**Screening crystals of space group P2 for a target band gap**

Which of 12 crystals of space group P2 has a band gap of 0.89 eV, give or take 0.20 eV? To answer this, we calculate the band gap of one candidate after another, using PBEsol in the unnamed plane-wave code. For every candidate the formation energy is known from earlier calculations, and the table below summarises these values.

| candidate | formation energy (eV/atom) |
|---|---|
| SiGeO4 | −2.245 |
| Na6WPbO8 | −1.736 |
| Zn2SeS | −0.587 |
| Na6WGeO8 | −1.888 |
| MgTiTa2O8 | −2.969 |
| SiSn2PbO8 | −1.672 |
| GeCO4 | −1.278 |
| NiCu2Ag | 0.142 |
| Na6WSiO8 | −2.060 |
| Ge7SnSb4 | 0.163 |
| Na6WSnO8 | −1.888 |
| CoCu2Ag | 0.259 |

We can guide the search with a trend seen in earlier results for crystals of space group P2: where the formation energy is higher, the band gap is mostly smaller.

Our first choice is NiCu2Ag. Its band gap is 0.00 eV. Since we are below the target, the next candidate should have a lower formation energy. We choose GeCO4, whose formation energy is −1.278 eV/atom, and get 3.80 eV. Because the value is above the target, we look for a higher formation energy and take Zn2SeS (−0.587 eV/atom). Its result is 1.08 eV. That makes this crystal the one sought, and no further candidates need to be checked.